Crystals that contain nickel: selection by maximum zone-centre phonon frequency without LO shift

The search covers 12 crystals that contain nickel and seeks a maximum zone-centre phonon frequency without LO shift of 293.0 cm⁻¹, within 10.0 cm⁻¹. Each step is one SevenNet-l3i5 calculation in SevenNet. Each candidate's mean nearest-neighbour distance, as found in earlier calculations, is given in the table.

<table>
<tr><th>candidate</th><th>mean nearest-neighbour distance (Å)</th></tr>
<tr><td>Fe3CoNiPd (Amm2)</td><td>2.488</td></tr>
<tr><td>Ti2NiPd3Ge3 (Amm2)</td><td>2.542</td></tr>
<tr><td>NiCu2 (fluorite)</td><td>2.375</td></tr>
<tr><td>CoNiB (Fmmm)</td><td>2.126</td></tr>
<tr><td>Ni2CuAuSn4 (P2/m)</td><td>2.607</td></tr>
<tr><td>NiCuAgPd (Cm)</td><td>2.653</td></tr>
<tr><td>Ni3Ag2AuSn2 (Pmm2)</td><td>2.714</td></tr>
<tr><td>MnFe2Ni5Pd4 (Pmm2)</td><td>2.544</td></tr>
<tr><td>HfTaNiSi2 (I-4m2)</td><td>2.511</td></tr>
<tr><td>FeCoNi2B4 (Pm)</td><td>1.956</td></tr>
<tr><td>ScNiBi (half-Heusler)</td><td>2.708</td></tr>
<tr><td>NiMo (P4/mmm)</td><td>2.607</td></tr>
</table>

The choice uses a trend from earlier results for crystals that contain nickel: where the mean nearest-neighbour distance is larger, the maximum zone-centre phonon frequency without LO shift is mostly lower. Starting with Ni3Ag2AuSn2, the calculation gives 187.7 cm⁻¹. The result is below the target. A smaller mean nearest-neighbour distance is needed, so Ti2NiPd3Ge3 (2.542 Å) comes next and gives 255.1 cm⁻¹. A straight line through the last two results puts the target at a mean nearest-neighbour distance of about 2.445 Å. Of those left, Fe3CoNiPd (2.488 Å) is nearest and gives 286.1 cm⁻¹. This is the crystal sought, and the search stops here after three runs.